We want to know at which thickness of a film with (110) faces the band gap of HfSiO4 (I4_1/amd) reaches 7.067 eV, within 0.030 eV. We answer this with PBE0@PBE calculations in GPAW. All calculations start from structures previously relaxed with PBEsol. Runs are available at 4.6, 7, 9.3 and 11.6 Å and at no other settings.

Starting at 4.6 Å, we get a result of 6.561 eV. With the starting setting at the edge of what is available and its result below the target, the search can only proceed in one direction. It moves to 7 Å, where the calculation returns 6.853 eV. The result moved the right way but is still short of the target, so we go on to 11.6 Å, which gives 7.159 eV. The target is bracketed by the runs at 7 Å and 11.6 Å. A run at 9.3 Å, in between, gives 7.060 eV. With this result inside the tolerance, we stop after four runs.